### Searching crystals of space group Immm for a target density

This section identifies which of 9 crystals of space group Immm has a density of 9.68 g/cm³, within 0.30 g/cm³. We calculated candidates one by one with PET-OMat-S in UPET. The table lists the mean atomic mass of each candidate, which was already known.

| candidate | mean atomic mass (u) |
|---|---|
| MnNi5PtRu | 80.57 |
| AlMo3 | 78.71 |
| Ti3SnO8 | 32.53 |
| Ge2SnS3 | 60.02 |
| Zr2HfSe6 | 92.75 |
| Zn3Se2S | 64.36 |
| ScTiB4 | 22.68 |
| NiCuAg2Sn2 | 95.90 |
| Hf2NbN3 | 81.98 |

The choice of candidates followed a trend from earlier results for crystals of space group Immm. In these, the mean atomic mass and the density mostly rise together.

The first candidate is MnNi5PtRu. Its density is 10.99 g/cm³.

The result exceeds the target. Zn3Se2S, with its lower mean atomic mass of 64.36 u, gives 5.77 g/cm³.

A straight line through the last two results points to a mean atomic mass near 76.50 u. The nearest candidate left is AlMo3 (78.71 u), and it gives 8.41 g/cm³.

The search ends here with no result. The mean atomic mass sought lies between 78.71 u and 80.57 u, as follows from the computed values and the search rule. None of the uncomputed candidates falls in this window. The closest result remains that of AlMo3, at 8.41 g/cm³, against a target of 9.68 g/cm³.